**Finding the wanted longitudinal speed of sound among crystals that contain magnesium**

We search 11 crystals that contain magnesium for a longitudinal speed of sound of 4.219 km/s, with a tolerance of 0.090 km/s. Candidates are calculated one by one using MACE-MPA-0 in MACE 0.3.16. For guidance we use the mean atomic mass, which is known for all candidates:

| candidate | mean atomic mass (u) |
|---|---|
| MgRuO3 (Pnma) | 34.7 |
| Mg8TeSeS6 (Pm) | 37.1 |
| MgCdO2 (R3m) | 42.2 |
| Mg2GaIn2Hg (Pm) | 91.4 |
| Mg2SeS (P-4m2) | 39.9 |
| Mg3InB (Pm-3m) | 39.7 |
| MgCdO2 (P3m1) | 42.2 |
| Mg2Sc6O (Fm-3m) | 37.1 |
| Mg2Co3Cu3C2 (P-4m2) | 44.0 |
| Mg3Cd3Se5S (P31m) | 69.8 |
| MgZn2Cd3O6 (P31m) | 49.0 |

For crystals that contain magnesium, earlier results link a higher mean atomic mass to a lower longitudinal speed of sound in most cases. The choice of candidates follows this rule.

We start with Mg2Sc6O and obtain a longitudinal speed of sound of 6.215 km/s. The value is too high. MgZn2Cd3O6, with a higher mean atomic mass of 49.0 u, comes next and gives 4.974 km/s. The result exceeds the target. We pick a crystal with a higher mean atomic mass, Mg3Cd3Se5S at 69.8 u, and obtain 3.950 km/s. This search ends after three runs with no match for the target of 4.219 km/s. By the search rule, the mean atomic mass of the wanted crystal should lie between 49.0 u and 69.8 u. No candidate left on the list has a mean atomic mass there. The best result so far was that of Mg3Cd3Se5S, at 3.950 km/s.